# Which biaxial strain in the (100) plane gives the wanted density for ScPb2SbO6 (Imm2)

I looked for the biaxial strain in the (100) plane at which ScPb2SbO6 (Imm2) has a density of 8.582 g/cm³, within 0.010 g/cm³. The runs used LDA in CP2K. The calculations can only be done at -2.4, -1.6, -0.8 and 0 %, so those are the values to pick from.

At -1.6 %, the result was 8.668 g/cm³.

So far the value is too high. Since stretching a crystal usually lowers its density, the next setting should be -0.8 %. It gives 8.576 g/cm³.

This lies within the tolerance of the target. The search took two runs.

Between the runs, an interpolation puts exactly 8.582 g/cm³ near -0.852 %.